Ba2HfTiO6 (P4/mmm): setting the density by means of the biaxial strain in the (001) plane

To determine the biaxial strain in the (001) plane at which Ba2HfTiO6 (P4/mmm) attains a density of 7.161 g/cm³, within 0.020 g/cm³, a series of PBEsol calculations was carried out in GPAW. Only the settings 0, +1.2, +2.4 and +3.6 % can be examined, as the runs are restricted to these values.

At 0 %, the initial run yields 7.291 g/cm³. It is known that stretching a crystal usually lowers its density. As the result so far was too high, the search continued with +2.4 %, yielding 7.040 g/cm³. A linear estimate based on the two most recent runs places the target near +1.2 %, so the next calculation is made at +1.2 %, the closest available setting. It yields 7.165 g/cm³. This is close enough to the target of 7.161 g/cm³, and the search ended after three runs.